Let's find which biaxial strain in the (100) plane brings the strain normal to the plane of TlTe (I4/mcm) to 1.22 %, within 0.30 %. The calculations use MACE-MPA-0 in MACE 0.3.16. The set of possible runs is limited to -2, -1, +1 and +2 %.

Our first setting is +1 %, and it gives -1.11 %.
The value so far is too low. We know that a crystal that is stretched in a plane usually gets thinner across it, so the next setting should lie on the side that corrects this. That points to -1 %, which gives 1.24 %.
That meets the target of 1.22 % within the tolerance. The search took two runs in total.